Using the unnamed code with r2SCAN, we look for the strain along [100] under uniaxial stress at which the density of SrTiO3 (I4/mcm) comes to 5.06 g/cm³, to within 0.01 g/cm³. Sampling is restricted to -1, 0, +1 and +2 %, with nothing in between.

First run: 0 %, giving 5.11 g/cm³. It is known that stretching a crystal usually lowers its density. With the current value too high, that points to +2 %, and the run there gives 5.06 g/cm³. This falls within the tolerance, so the search for 5.06 g/cm³ ends with two runs.